Our aim is to find the number of layers at which WSe2 (R3m) has a minimum direct gap of 1.475 eV, within 0.007 eV. To this end we carry out a series of revPBE calculations in GPAW. The geometries entering these calculations come from a prior relaxation with rev-vdW-DF2. The calculations, however, can be carried out only at 1, 2, 3 and 4 layers, so any answer has to come from among these settings.

The search opens with a run at 1 layer, which gives 1.624 eV.

The first run was made at one end of the range of settings, and its value came out too high. Only settings on one side of it are left to try, so we turn next to 3 layers, which gives 1.517 eV.

Going on in the same direction, to 4 layers, because the last step did not go far enough, we obtain 1.479 eV.

That falls within the tolerance, so no further runs are needed, and the search is complete after three runs.